Our task is to locate the biaxial strain in the (0001) plane that brings the volume per atom of CaTi2PbO6 (R3m) to 11.523 Å³, within 0.030 Å³, by means of PBEsol calculations in VASP. The search is restricted to the settings at which runs can be performed, namely -3, -2, -1 and 0 %.

The first run, at 0 %, gives 11.913 Å³.

Because stretching a crystal usually gives it more volume, a result that is too high tells us on which side of the current setting to look. The next run uses −2 % and yields 11.612 Å³.

A straight line through the last two runs reaches the target at about −2.6 %. The nearest available setting is −3 %, which gives 11.470 Å³.

The search ends without a suitable setting. The results for −3 % and −2 %, which are adjacent settings, lie on either side of 11.523 Å³, yet neither is within the tolerance. Of the two, −3 % comes closest, giving 11.470 Å³. Interpolating linearly between them, one would reach the target at about −2.6 %.